The question was at which biaxial strain in the (0001) plane the mean nearest-neighbour distance of InAlN2 (P3m1) comes to 1.9690 Å, within 0.0007 Å. I answered it by calculations with PBE in VASP. As it stands, we can compute results at 0, +0.5, +1 and +1.5 % and at no other settings.

At 0 %, the first calculation gave 1.9669 Å. It is known that stretching a crystal usually moves its atoms apart. As the value was too low, the next run used +0.5 %, and the result was 1.9704 Å. The search ends without a suitable setting. Between the neighbouring settings 0 % and +0.5 %, the results enclose 1.9690 Å, yet both fall outside the tolerance. The nearest is +0.5 %, at 1.9704 Å, and linear interpolation places the target at roughly +0.30 %.